Which of these 8 crystals that contain tin has a formation energy of -0.3485 eV/atom, within 0.0200 eV/atom? The formation energy is calculated with MACE-MPA-0 in MACE 0.3.16, one candidate at a time.

Earlier calculations give the mean nearest-neighbour distance of each candidate, listed below.

```
candidate        mean nearest-neighbour distance (Å)
Sn4As (I4/mmm)                                  3.14
PbSnS2 (P4/mmm)                                 2.97
Ni2CuSn (Pmmm)                                  2.63
Sn3Te2Se (C2/m)                                 3.09
Si2SnCO8 (Immm)                                 1.70
ZrHf2Sn3N8 (P1)                                 2.05
NiAuSnSb (P3m1)                                 2.67
ZnSnSbP (Pmm2)                                  2.53
```

In earlier results for crystals that contain tin, the ones with a larger mean nearest-neighbour distance have mostly had a higher formation energy too. We use this to pick the next candidate. The search begins with Si2SnCO8, at -1.5134 eV/atom. Too low. We move to a larger mean nearest-neighbour distance and try PbSnS2 (2.97 Å), which gives -0.4685 eV/atom. The last two results, joined by a straight line, point to a mean nearest-neighbour distance near 3.12 Å. Of the remaining crystals, Sn4As fits best (3.14 Å). Its result is 0.0807 eV/atom. Going by a linear estimate through the last two results, the target needs a mean nearest-neighbour distance of about 3.01 Å. Next is Sn3Te2Se, closest at 3.09 Å, which gives -0.3444 eV/atom. That fits, so the search stops with this crystal.